## Tuning the minimum direct gap of Sc2AlGaO6 (P-6m2) by pressure

The question is which pressure gives Sc2AlGaO6 (P-6m2) a minimum direct gap of 3.985 eV, within 0.030 eV. Runs at several settings with PBE in SIESTA 5.4.2 answer it. The crystal structures had been relaxed with LDA before these calculations. For reference, the available settings are 0, 4, 8, 12 and 16 GPa, and no others.

We begin at 0 GPa, which gives 3.594 eV. Since the first run already used the outermost setting and fell short, only one side of the range is left to try. With 4 GPa, the value comes out at 3.737 eV. A linear estimate based on the two most recent runs points to about 10.9 GPa. Running at the nearest setting, 12 GPa, gives 3.988 eV. The result meets the target within the tolerance, which ends the search after three runs.